# What pressure brings Ru (hcp) to the wanted shortest interatomic distance

Problem: find the pressure for which the shortest interatomic distance of Ru (hcp) is 2.631 Å, within 0.002 Å. Method: calculations with r2SCAN, carried out in the unnamed plane-wave code. Calculations can only be carried out at the following settings: -2, -1, 0, 0.9, 2.1, 4.5, 9, 15, 22.5 and 30 GPa.

The search begins with a run at 0 GPa, which gives 2.641 Å. It is known that pressure usually brings the atoms closer together. Since the value so far is too high, this points the search toward 15 GPa, and that setting gives 2.607 Å. A straight line through the last two runs reaches the target at about 4.41 GPa. The nearest available setting is 4.5 GPa, which gives 2.630 Å. This meets the target of 2.631 Å within the tolerance, and the search ends.